The aim here is to find, among 11 crystals that contain carbon, one with a Debye temperature of 677 K to within 20 K. Each candidate gets its own PET-MAD-S 1.6 calculation in UPET 0.3.1, one after the other.

For each candidate, the volume per atom is known from calculations done before. The values are:

| candidate | structure | volume per atom (Å³) |
|---|---|---|
| HfTi3C4 | P4/mmm | 10.85 |
| ZrC | rock salt | 13.18 |
| ScAuC | P6_3mc | 15.10 |
| Si4GeC | Imm2 | 16.68 |
| Hf3Ti3CN5 | P2/m | 10.79 |
| Si4PbC5 | I-4 | 11.66 |
| Ga13C2 | R-3m | 19.48 |
| Hf2SiC | Pmn2_1 | 16.15 |
| VW2CN2 | P3m1 | 9.81 |
| Si4GeSnPbC5 | Pm | 13.98 |
| MgBe7C4 | P-43m | 7.55 |

In earlier results for crystals that contain carbon, those with a larger volume per atom have tended to show a lower Debye temperature, and we use that to choose the next candidate.

First up is HfTi3C4, with a Debye temperature of 736 K. The result is above the target, so the next pick has a larger volume per atom. That is Si4PbC5, with 11.66 Å³, and it gives 757 K. Contrary to the rule of thumb, Si4PbC5 took us further from the target. Clearly the volume per atom doesn't decide everything, and the search goes on. To bring the value down to the target, we chose a crystal with a larger volume per atom, namely ZrC at 13.18 Å³. The result is 680 K. So this is the crystal we were looking for, and the search ends after three runs.